Among 13 crystals that contain oxygen, I searched for one whose density is 5.58 g/cm³ to within 0.10 g/cm³. Each candidate was calculated separately with PBE in VASP.

Known mean atomic mass of the candidates:

| candidate | structure | mean atomic mass (u) |
|---|---|---|
| SnSiO4 | F222 | 35.13 |
| InAg7O4 | P2/m | 77.83 |
| CaZn3O4 | Pm | 37.53 |
| Na8TeSeO10 | P1 | 27.52 |
| CuPb2O3 | Immm | 87.66 |
| BaPbSO5 | Cm | 57.07 |
| ZrO2 | P2_1/c | 41.07 |
| FeNiO2 | C2/m | 36.63 |
| Zr2AgSbO6 | P4/mmm | 50.81 |
| BaCuO2 | Cmcm | 58.22 |
| Ge3SnO8 | C2/m | 38.72 |
| ZnCdO2 | Pm | 52.45 |
| Mg2ScTaO6 | Pmm2 | 37.05 |

Among crystals that contain oxygen, earlier results indicate that a higher mean atomic mass usually comes with a higher density. This tells me which candidate to try.

Starting candidate: BaPbSO5, result 5.37 g/cm³. Since the value falls short of the target, I took BaCuO2, whose mean atomic mass is higher at 58.22 u. The result was 5.62 g/cm³. With this result inside the tolerance, I have found the crystal, after two runs.